Calculations with r2SCAN in VASP determine at which strain along [0001] under uniaxial stress the volume per atom of Si3Ge5 (P3m1) reaches 21.728 Å³, to within 0.030 Å³. The accessible settings are limited to -3.6, -2.4, -1.2 and 0 %.

The first run, at −3.6 %, gives 21.188 Å³. The value so far is too low. Since stretching a crystal usually gives it more volume, the next run uses −1.2 %, which gives 21.550 Å³. By a linear estimate the target lies at about 0.0 %. The run at 0 %, the nearest setting, gives 21.738 Å³. This matches the target within the tolerance. The search ends here, after three runs.